## Determination of the biaxial strain in the (010) plane that sets the density of Ni4CuAg7Sn4 (Pm)

Calculations with MACE-MPA-0 in MACE determine which biaxial strain in the (010) plane brings the density of Ni4CuAg7Sn4 (Pm) to 9.206 g/cm³, within 0.020 g/cm³. Only the settings -2, -1, 0, +1 and +2 % are accessible to the calculations.

The first run, at 0 %, gives 9.383 g/cm³. The current value is too high. Since stretching a crystal usually lowers its density, the next run moves to +1 %, which gives 9.294 g/cm³.

A straight line through the last two runs reaches the target at about +2.0 %. The nearest available setting is +2 %, which gives 9.208 g/cm³. This is within the tolerance of the target, and the search stops after three runs.